I looked for one of 11 crystals of the NiAs type with a volume per atom of 17.2 Å³ within 0.3 Å³, calculating the candidates one by one with r2SCAN in the unnamed plane-wave code. The mean atomic mass of each candidate, which was already available, is shown in the table that follows.

| candidate | mean atomic mass (u) |
|---|---|
| BeS | 20.54 |
| NaH | 12.00 |
| CdSe | 95.69 |
| ZnS | 48.72 |
| CaO | 28.04 |
| ZnSe | 72.18 |
| ZrB | 51.02 |
| NaF | 20.99 |
| SrO | 51.81 |
| ZnO | 40.69 |
| CuF | 41.27 |

I chose candidates with one trend in mind: in earlier results for crystals of the NiAs type, those with a higher mean atomic mass tend to have a larger volume per atom. For CuF, the first candidate, the volume per atom came out as 10.6 Å³. Too low, so I moved to a crystal with a higher mean atomic mass, namely ZnSe (72.18 u), which gave 19.0 Å³. That is too high, so the next candidate had a lower mean atomic mass: ZrB, at 51.02 u. It gave 14.8 Å³. Since the result is below the target, I picked SrO, whose mean atomic mass is higher, at 51.81 u. It came out at 17.2 Å³. This crystal fits the target, so no further candidates needed checking.